This search runs through 13 crystals that contain molybdenum to find a formation energy of -1.890 eV/atom, allowing 0.100 eV/atom. Calculations with r2SCAN in the unnamed code are done for one crystal at a time.

The mean nearest-neighbour distance of each candidate is known from earlier calculations and is listed below.

```
candidate         mean nearest-neighbour distance (Å)
Mo2BAs (P-6m2)                                  2.353
TaMoO4 (Cmmm)                                   2.000
MoGeC2 (R3m)                                    1.991
WMo (Pmm2)                                      2.735
TiTaMoP3 (P3m1)                                 2.481
Pd5Mo (P-62m)                                   2.735
MoAs (NiAs type)                                2.553
Hf3W3Mo2N8 (Pm)                                 2.190
TaWMo2P4 (Pmm2)                                 2.464
Ti2VMoSi4 (Pmm2)                                2.567
MoO3 (ReO3 type)                                1.895
TaMo3 (Cmmm)                                    2.720
Ba3MoO6 (C2/m)                                  2.145
```

The choice is guided by earlier results for crystals that contain molybdenum. In these, a larger mean nearest-neighbour distance mostly accompanies a higher formation energy.

Starting with WMo, the result is -0.003 eV/atom. Since the value is too high, the search moves to a smaller mean nearest-neighbour distance. Hf3W3Mo2N8, with 2.190 Å, gives -0.931 eV/atom. This is too high, so a crystal with a smaller mean nearest-neighbour distance is next: MoO3, with 1.895 Å. It gives -1.954 eV/atom. This crystal is the one sought, and the search ends.